## Finding the biaxial strain in the (0001) plane at which ZnCoSO (P3m1) attains a chosen in-plane stress

At what biaxial strain in the (0001) plane does ZnCoSO (P3m1) reach an in-plane stress of 1.50 GPa, within 0.40 GPa? I addressed this with a series of PBEsol calculations in VASP 6.6.1. Calculations can be carried out only at the following settings: -2.4, -1.2, +1.2 and +2.4 %.

My first run used +2.4 % and gave a value of 3.42 GPa. It is known that more stretching needs more tensile stress. As my value so far was too high, I moved to +1.2 %, where the calculation gave 1.77 GPa. The result agrees with the target within the tolerance, and the search was complete after two runs.